Using PBEsol in VASP 6.6.1, candidates from 8 crystals that contain tin are calculated in turn to find a density of 7.54 g/cm³, within 0.20 g/cm³. The mean atomic mass is already known for every candidate and is listed below.

```
candidate,structure,mean atomic mass (u)
ZnCo2Sn,P4/mmm,75.49
Ge3SnF8,C2,40.72
CuAgSn2,P3m1,102.21
Cd3Au9SnPb2,R3,176.20
TaSnS2,P6_3/mmc,90.94
CoNi3Cu2Sn2,Pm,74.94
GeSn3C4,P-43m,59.60
GaSn,wurtzite,94.22
```

In crystals that contain tin, mean atomic mass is a useful guide, since earlier results mostly pair a higher mean atomic mass with a higher density.

Starting with CuAgSn2: 8.42 g/cm³. The value lies above the target. A lower mean atomic mass is called for, and TaSnS2, at 90.94 u, gives 7.41 g/cm³. The search ends here, with this crystal as the answer.